# Choosing one of the crystals that contain phosphorus by its effective electron mass

In this part I wanted to find out which of 12 crystals that contain phosphorus has an effective electron mass of 0.19 mₑ, within 0.01 mₑ. I calculated the effective electron mass for one candidate at a time with PBEsol in SIESTA 5.4.2. For each candidate, the band gap is known from earlier calculations, as shown in the following table.

```
candidate,band gap (eV)
CaAgPO4 (Cmcm),2.00
K5Ca2P3 (I4/mmm),0.60
SrCaCd4P4 (C2/m),0.90
Ba2PBr (R-3m),1.38
Ga2InAs2P (Imm2),0.44
AlIn4P5 (Cm),1.16
Li4Zn4AsP3 (P-43m),0.96
K5SrCaP3 (I-4m2),0.55
Al2In3As2P3 (Cm),1.00
B4PN3 (P-43m),1.46
AlGa2In5P8 (Pm),0.92
AlIn3P4 (Cm),1.18
```

I chose the next candidate based on earlier results for crystals that contain phosphorus, where a larger band gap usually comes with a larger effective electron mass.

The search started with Li4Zn4AsP3, whose effective electron mass turned out to be 0.26 mₑ. To bring the result down, I went to K5Ca2P3, which has a smaller band gap (0.60 eV). Its result was 0.21 mₑ. A linear estimate from the last two results pointed to a band gap of about 0.46 eV. I picked Ga2InAs2P, with 0.44 eV, as the closest remaining crystal and obtained 0.03 mₑ. A straight line through the last two results puts the target at a band gap of about 0.58 eV. Of the candidates left, K5SrCaP3 (0.55 eV) comes nearest, and it gave 0.19 mₑ. So this is the crystal I was searching for, and I stopped at this point.